### Ba2TiSnO6 (P4/mmm): finding the strain along [001] under uniaxial stress that gives a chosen density

The question is which strain along [001] under uniaxial stress gives Ba2TiSnO6 (P4/mmm) a density of 6.755 g/cm³, to within 0.005 g/cm³. I answered it with PBEsol calculations in VASP 6.6.1. Runs are only available at -1, 0, +1 and +2 %.

The first run, at 0 %, gives 6.722 g/cm³.

Stretching a crystal usually lowers its density. With the current value too low, that points to -1 %, and the run there gives 6.755 g/cm³.

This is within the tolerance, and the search is done.